We search 13 crystals of four elements for a formation energy of −3.009 eV/atom, within 0.100 eV/atom. Each candidate needs its own calculation. These use LDA in SIESTA 5.4.2.

The mean nearest-neighbour distance of each candidate was calculated earlier. The next table gives these values.

| candidate | structure | mean nearest-neighbour distance (Å) |
|---|---|---|
| Al3Ga3As5N | Pmm2 | 2.3442 |
| ZrHf3Se2S6 | Pm | 2.5274 |
| Ni2Mo2SiGe3 | Pm | 2.3731 |
| Sr2WMoO8 | I-4 | 1.9078 |
| ZnCd2TeSe2 | Immm | 2.7378 |
| SnBiSbTe4 | R3m | 3.0746 |
| Cr2CuAgSe4 | Cm | 2.4321 |
| ZnPbSeS | R3m | 2.5032 |
| HfSi2SnO8 | I-4m2 | 1.7032 |
| NbWMo2O8 | P1 | 2.0083 |
| InAgAuPd3 | P3m1 | 2.7078 |
| AlIn4Sb2As3 | R3m | 2.6288 |
| Zn3AlInO6 | R3m | 1.9314 |

Earlier data on crystals of four elements help here. In these, the formation energy is mostly higher where the mean nearest-neighbour distance is larger. This tells us which candidate to try.

The first calculation is for InAgAuPd3. It gives −0.307 eV/atom. We are above the target. Next is Sr2WMoO8, with a smaller mean nearest-neighbour distance of 1.9078 Å. Its result is −2.983 eV/atom. This is the crystal we were looking for. The search stops here.